This search varies the biaxial strain in the (001) plane for HfTiN2 (P4/mmm). The target volume per atom is 10.79 Å³, within 0.02 Å³. Each run is a calculation with PBEsol in VASP. The choice of setting is limited to -1, 0, +1 and +2 %.

The first run, at 0 %, gives 10.45 Å³.

The value is too low. We know that stretching a crystal usually gives it more volume. So we move to +1 %. The result is 10.61 Å³.

Drawing a straight line through the last two results points to about +2.1 %. The next run is at +2 %, the nearest possible. It gives 10.78 Å³.

This is close enough. The search stops.